Search for a target lattice parameter a among crystals of the CsCl type

Using PBE in Quantum ESPRESSO, the lattice parameter a of 14 crystals of the CsCl type is calculated one candidate at a time until one lies within 0.04 Å of 3.07 Å. For all candidates, the mean atomic mass is known in advance:

```
candidate  mean atomic mass (u)
LiAu                      102.0
MgAg                       66.1
LiNi                       32.8
BaHg                      169.0
CoPd                       82.7
AuPd                      151.7
GaBi                      139.4
FeCo                       57.4
SnPb                      163.0
ZnCu                       64.5
RhRu                      102.0
InSb                      118.3
TiNb                       70.4
RuSi                       64.6
```

For crystals of the CsCl type, earlier results indicate that the lattice parameter a is mostly larger where the mean atomic mass is higher. The choice of candidates follows this.

Starting with LiNi, the result is 2.82 Å. Being below the target, this calls for a higher mean atomic mass. FeCo, at 57.4 u, gives 2.85 Å. This lies below the target. With its higher mean atomic mass of 82.7 u, CoPd is calculated next and gives 3.00 Å. Below the target, the search moves to a higher mean atomic mass and takes RhRu (102.0 u). This gives 3.07 Å. At 3.07 Å, the result for RhRu satisfies the target of 3.07 Å. In total, four runs were made.